Out of 10 films with (010) faces that contain nitrogen, we look for a crystal whose ionisation energy comes to 4.236 eV, allowing 0.070 eV. Its ionisation energy is computed candidate by candidate with PBEsol in Quantum ESPRESSO. The table below lists, for each candidate, the band gap obtained in earlier calculations.

| candidate | crystal structure | film | band gap (eV) |
|---|---|---|---|
| YIn2N3(010) | Immm | 9.6 Å | 0.458 |
| Sc5GaN6(010) | C2/m | 14.1 Å | 0.449 |
| BaCSNCl(010) | P2_1/m | 9.2 Å | 3.964 |
| ScInN2(010) | – | 9 Å, Sc at the surface | 1.421 |
| ScAlInN3(010) | Imm2 | 6.7 Å | 1.531 |
| AlB3PN3(010) | Cm | 5.6 Å | 1.642 |
| Al3InN4(010) | Cm | 8.0 Å | 1.635 |
| Al2GaP2N(010) | – | 12 Å, N at the surface | 0.744 |
| Y2Sc2InN5(010) | Immm | 7.0 Å | 0.656 |
| Sc2AlIn2N5(010) | Imm2 | 9.1 Å | 1.097 |

Among films with (010) faces that contain nitrogen, a larger band gap has mostly gone together with a higher ionisation energy in earlier results, and the search uses this to decide which candidate to try. Taking YIn2N3(010) first, we obtain 4.098 eV. Because the last value is too low, the next candidate should have a larger band gap. Y2Sc2InN5(010), at 0.656 eV, is chosen and yields 3.717 eV. The result for Y2Sc2InN5(010) moved away from the target, against the rule of thumb, so the band gap is clearly not all that counts. The search continues nonetheless. Because the last value is too low, the next candidate should have a larger band gap. ScInN2(010), at 1.421 eV, is chosen and yields 4.202 eV. This crystal is therefore the one the search was looking for.